Finding the shear strain between [1-100] and [11-20] at which Ga5InP6 (P3m1) reaches a target minimum direct gap

For Ga5InP6 (P3m1), the aim is to find the shear strain between [1-100] and [11-20] at which the minimum direct gap comes to 0.504 eV, within 0.010 eV, using LDA calculations in CP2K 2026.2. Structural relaxation had already been done with r2SCAN, and the calculations use those structures. Within this work, runs are possible at 0, +1.8, +3.6 and +5.4 % and at no other settings.

At 0 %, the first run yields 0.743 eV. A value that is too high at an end of the range leaves just one direction to go. So the search moves to +3.6 %. This run gives 0.592 eV. Drawing a straight line through the last two results puts the target at about +5.7 %, so the next run is at +5.4 %, the nearest setting available. It gives 0.507 eV. Since this result is close enough to the target of 0.504 eV, the search ends.